Our question concerns KCdSb (P4/nmm): for which biaxial strain in the (001) plane is its volume per atom equal to 29.151 Å³, within a tolerance of 0.050 Å³? We answer it by calculation, using SIESTA with LDA. The calculations can be carried out only at the following settings: -3, -2, -1 and 0 %.

At -3 %, the calculated value is 28.492 Å³.

The value so far is too low. We know that stretching a crystal usually gives it more volume, so the next setting to try is -2 %. It gives 28.822 Å³.

A straight line through the last two results reaches the target at about -1.0 %. The nearest available setting is -1 %, which gives 29.136 Å³.

Since this value is close enough to the target of 29.151 Å³, the search is complete. It took three runs.